Screening of crystals of space group Pmn2_1 that contain chlorine for a target effective electron mass

From a set of 8 crystals of space group Pmn2_1 that contain chlorine, a crystal with an effective electron mass of 0.73 mₑ, within 0.02 mₑ, is to be found by successive PBE calculations with VASP. Values of the band gap from earlier calculations are given below for all candidates.

```
candidate     band gap (eV)
GePbCl4               2.816
CsClO3                5.343
Al2PCl                0.599
SnPbCl4               3.213
In2PCl                0.468
Cs2InAuCl6            0.936
LiAgCl2               2.390
CdHgSb2S4Cl2          1.423
```

For crystals of space group Pmn2_1 that contain chlorine, it is known from earlier results that the effective electron mass is mostly larger where the band gap is larger. This relation is applied when candidates are chosen.

The search begins with LiAgCl2, for which an effective electron mass of 0.44 mₑ is calculated. As the result is too low, GePbCl4 is calculated next, its band gap of 2.816 eV being larger. It yields 0.72 mₑ. The target of 0.73 mₑ is thus met by this crystal, and no further candidates were examined.